# Finding the share of K replaced by Cs that gives K2ICl (P4/mmm) a chosen mean nearest-neighbour distance

For K2ICl (P4/mmm), the mean nearest-neighbour distance depends on the share of K replaced by Cs. The search seeks a mean nearest-neighbour distance of 3.477 Å, within 0.020 Å. The calculations use the unnamed code with PBEsol. Calculations are available only at 0, 25, 50, 75 and 100 %.

The search starts at 0 %. This gives 3.349 Å. A result that is too low at an extreme setting leaves settings on one side only. The search therefore continued with 25 %. This run gave 3.379 Å. The value moved toward the target but did not reach it. So 75 % is tried next. It gives 3.483 Å. The value is within the tolerance of the target, so the search stopped. Between the runs, an interpolation puts exactly 3.477 Å at about 72.1 %.

The runs are collected in the table below. They are listed in the order in which they were carried out.

```
share replaced (%)  mean nearest-neighbour distance (Å)
0                                                 3.349
25                                                3.379
75                                                3.483
```